## How to screen films that contain nitrogen for a target density of states near the Fermi level

In this example, the question is which of 10 films that contain nitrogen has a density of states near the Fermi level of 0.8 states/eV per atom, within 0.1 states/eV per atom. We calculate the density of states near the Fermi level for one candidate at a time, using PBE in CP2K 2026.2.

Before we start, let's look at the mean nearest-neighbour distance of each candidate, as found in earlier calculations.

| candidate | crystal structure | film | mean nearest-neighbour distance (Å) |
|---|---|---|---|
| WN(11-20) | WC type | 8.6 Å | 2.1306 |
| Mo2N(10-11) | R-3m | 4.9 Å | 2.0667 |
| Ti2N(110) | I4_1/amd | 4.4 Å | 1.9729 |
| InN(110) | rock salt | 9.8 Å | 2.2786 |
| NbN(10-10) | NiAs type | 12.8 Å | 2.1864 |
| Zr2AlInC2N2(110) | – | 9 Å, Al at the surface | 2.1551 |
| HfN(10-10) | NiAs type | 8.2 Å | 2.2094 |
| Ta2WCN2(10-10) | – | 9 Å, C at the surface | 2.0198 |
| HfTiN2(110) | P4/mmm | 6.6 Å | 2.1372 |
| TiMoN2(11-20) | P-6m2 | 5.8 Å | 2.0173 |

Among films that contain nitrogen, those with a larger mean nearest-neighbour distance have mostly shown a lower density of states near the Fermi level in earlier results. That rule guides the choice here.

1. As a first try, HfTiN2(110) gives 0.4 states/eV per atom.
2. That falls short, so the next candidate is TiMoN2(11-20), with a smaller mean nearest-neighbour distance of 2.0173 Å. Its result is 0.9 states/eV per atom.

That value is close enough to the target of 0.8 states/eV per atom, and this crystal is the one the search was after. It took two runs.